Share of Hf replaced by Nb and the lattice parameter c of HfSi (Pnma)

The target was a lattice parameter c of 5.201 Å, within 0.002 Å, for HfSi (Pnma), to be reached by choosing the share of Hf replaced by Nb. The calculations were done with r2SCAN in the unnamed code. Only 0, 6.25, 12.5 and 25 % were available as settings for the runs.

At 0 %, the first result was 5.225 Å. Because the first run had already used an extreme setting and its value was too high, the search could only move in one direction. The next run used 6.25 %, which gave 5.217 Å.

The direction was right, but the target was not yet reached, so 12.5 % came next and gave 5.202 Å. This met the target within the tolerance. In all, three runs were made.